Which of 13 crystals of space group P-3m1 has a formation energy of -1.990 eV/atom, within 0.100 eV/atom? Candidates are calculated one by one, using SevenNet-l3i5 in SevenNet 0.13.0. The candidates and their known mean atomic masses are listed below.

<table>
<tr><th>candidate</th><th>mean atomic mass (u)</th></tr>
<tr><td>Cs3Ta2NbO9</td><td>67</td></tr>
<tr><td>K3Ta2NbO9</td><td>48</td></tr>
<tr><td>Zr2RuN3</td><td>54</td></tr>
<tr><td>GePb2S3</td><td>97</td></tr>
<tr><td>Hf3Zn2Au</td><td>144</td></tr>
<tr><td>Hf2TaC3</td><td>96</td></tr>
<tr><td>Mg6SeSO4</td><td>27</td></tr>
<tr><td>HgSnPb4Se6</td><td>135</td></tr>
<tr><td>LaYAl2O6</td><td>38</td></tr>
<tr><td>Rb3Ta2NbO9</td><td>57</td></tr>
<tr><td>Na3Ta2NbO9</td><td>45</td></tr>
<tr><td>Ca4Nb2O9</td><td>33</td></tr>
<tr><td>MnFe2Ni9</td><td>58</td></tr>
</table>

In crystals of space group P-3m1, earlier calculations show the formation energy tending to be higher when the mean atomic mass is higher. Candidates are chosen with this in mind.

We began with Zr2RuN3, which gives -0.923 eV/atom. The value exceeds the target. We therefore moved to Mg6SeSO4, whose mean atomic mass is lower at 27 u, and obtained -1.965 eV/atom. That identifies the crystal sought. The search is complete after two runs.